## Screening crystals that contain aluminium by Debye temperature

Target: a Debye temperature of 185.4 K, within 20.0 K. The candidates are 11 crystals that contain aluminium. Their Debye temperature is calculated one by one with MACE-MPA-0 in MACE.

For all candidates, the mean atomic mass is known in advance. The values follow.

| candidate | structure | mean atomic mass (u) |
|---|---|---|
| CaMgAl4O8 | F-43m | 21.45 |
| TiAlAgTe4 | I-4 | 99.02 |
| Na3LiAl4O8 | C2 | 19.49 |
| Al4FeHgSe8 | F-43m | 71.15 |
| Al2GaInO6 | Pm | 33.45 |
| Al3P2N | P3m1 | 26.15 |
| YAl2GaO6 | Cm | 30.86 |
| Al2Ga3InP6 | P3m1 | 46.98 |
| Y2Al5In | I4/mmm | 53.44 |
| Al3Co2Ir | P-3m1 | 65.17 |
| AlInSe3 | R-3c | 75.74 |

Earlier results for crystals that contain aluminium show a trend. Those with a higher mean atomic mass mostly have a lower Debye temperature. This guides the choice. The rule applies only to crystals that contain aluminium.

A first calculation for Al3P2N gives 509.6 K. This lies above the target. The search moves to a higher mean atomic mass. The candidate is Al4FeHgSe8 (71.15 u), and it gives 243.3 K. The last two results define a straight line. It reaches the target at a mean atomic mass of roughly 80.93 u. AlInSe3, at 75.74 u, is the nearest remaining crystal. It yields 175.6 K. This crystal is the one sought. The search ends.